## Finding the pressure that gives YSe (rock salt) the wanted density

At which pressure does the density of YSe (rock salt) reach 6.15 g/cm³, within 0.01 g/cm³? I answer this question with rSCAN calculations in GPAW 26.7.0. The settings at which I am able to carry out runs are 0, 1.5, 3 and 4.5 GPa.

My first run is at 1.5 GPa. The result is 5.97 g/cm³. My result is too low at this point. Since pressure raises the density, the next setting should be 4.5 GPa. It gives 6.15 g/cm³. That meets the tolerance, and the search is complete.